Runs with GLLB-SC in GPAW 26.7.0 are used to find the biaxial strain in the (001) plane at which Li2CdSiO4 (C2/m) reaches a band gap of 4.66 eV. A deviation of up to 0.01 eV is accepted. These calculations start from structures already relaxed with PBEsol. The runs are limited to -2.4, -1.2, 0, +1.2 and +2.4 %.

We start at +1.2 %. The result is 4.64 eV. This is too low. One run does not show which way to go. A second run at 0 % gives 4.56 eV. The value moved away from the target. So we turn around and run at +2.4 %. The result is 4.70 eV. Neither +1.2 % nor +2.4 % gives a result within the tolerance. Their results lie on either side of 4.66 eV. Of the two, +1.2 % comes closer, with 4.64 eV. A straight line through both results meets the target at about +1.6 %.